For WMoSe2S2 (Pm), the question is which biaxial strain in the (001) plane yields a minimum direct gap of 1.294 eV, within 0.010 eV. The answer is sought through LDA calculations performed with FLEUR. All calculations start from geometries previously relaxed with PBE+D3(BJ). Calculations are available only at the following settings: -4.5, -3, -1.5 and 0 %.

At 0 %, the initial calculation yields 1.386 eV. An extreme setting was used for the first run, and the resulting value exceeded the target. The remaining settings all lie on one side of it. Of these, -3 % came next and gave 1.195 eV. A straight line through the last two runs reaches the target at about -1.4 %. The nearest available setting, -1.5 %, gives 1.292 eV. The target is thereby reached within the tolerance, which ends the search after a total of three runs.

The runs described above are collected in the table that follows, ordered as they were performed.

```
strain (%)  minimum direct gap (eV)
0                             1.386
-3                            1.195
-1.5                          1.292
```